Among 14 crystals of four elements, the question is which has a Debye temperature of 242.7 K, within 10.0 K. To answer it, candidates are calculated in turn with PET-OMAD-S in UPET. Values of the mean nearest-neighbour distance for all candidates, known from earlier calculations, are given here.

\begin{tabular}{lrr}
\hline
candidate & structure & mean nearest-neighbour distance (Å) \\
\hline
Al2GaAs2N & I-4m2 & 2.2076 \\
Mg2Zn2CdTe5 & I-4m2 & 2.7039 \\
Sc2CuAgS4 & I-42m & 2.3477 \\
ZrHfTi2N2 & Amm2 & 2.1272 \\
W2MoS6O3 & Cmmm & 2.1161 \\
RbKW2O6 & Fm-3m & 2.1336 \\
HfTaNbC3 & Imm2 & 2.2314 \\
HfTiTaN3 & P-3m1 & 2.1679 \\
GaIn3Cd2O8 & R-3m & 2.1014 \\
Hf2NbC2N & I4mm & 2.2432 \\
Mg2HfGeSe6 & R3 & 2.6019 \\
Sc6InSnC2 & Fm-3m & 2.4313 \\
Mg4Cu4SnSb3 & P-43m & 2.6587 \\
Cs2CdPbBr6 & P4/mmm & 3.0011 \\
\hline
\end{tabular}

To choose among the candidates, we use what earlier results for crystals of four elements show: a larger mean nearest-neighbour distance mostly comes with a lower Debye temperature.

1. The first candidate is Al2GaAs2N, with a Debye temperature of 405.7 K.
2. Because this is too high, we try Sc6InSnC2, which has a larger mean nearest-neighbour distance (2.4313 Å), and obtain 526.0 K.
3. Contrary to the rule of thumb, Sc6InSnC2 takes the value further from the target. Clearly the mean nearest-neighbour distance is not the only factor, and we go on. Since the result lies above the target, we turn to a crystal with a larger mean nearest-neighbour distance. This is Cs2CdPbBr6, at 3.0011 Å, and it gives 138.7 K.
4. Because this is too low, we try Mg2Zn2CdTe5, which has a smaller mean nearest-neighbour distance (2.7039 Å), and obtain 188.3 K.
5. The result falls short, and the next choice is Mg2HfGeSe6, whose mean nearest-neighbour distance of 2.6019 Å is smaller. It yields 236.9 K.

That is within the tolerance of the target, and this crystal is the one we wanted.